Target: a volume per atom of 15.971 Å³ for TaMo6 (Fmmm), within 0.010 Å³. The strain along [010] under uniaxial stress is varied in EAM runs with LAMMPS 22 Jul 2025. Calculations can be done at 0, +1, +2 and +3 % and at no other settings.

First run at 0 %: 15.903 Å³. The value so far is too low. Since stretching a crystal usually gives it more volume, the next run uses +2 %, which gives 16.032 Å³. Drawing a straight line through the last two results puts the target near +1.1 %. The closest available setting is +1 %, which gives 15.966 Å³. This meets the target of 15.971 Å³ within tolerance, and no further runs are needed.